At what pressure does MgAl2GeC (P3m1) have a lattice parameter c of 6.2048 Å, within 0.0090 Å? Calculations with PBEsol in GPAW answer this. Runs exist for 0, 1.5, 3, 4.5 and 6 GPa only.

A first calculation at 0 GPa returns 6.3750 Å. It is known that pressure usually shortens the lattice parameters. With the current value too high, the next run uses 3 GPa and yields 6.2796 Å. The last two runs, joined by a straight line, point to roughly 5.4 GPa. 6 GPa is the closest setting available and yields 6.2003 Å. Here the result is close enough to 6.2048 Å to fall within the tolerance, which ends the search.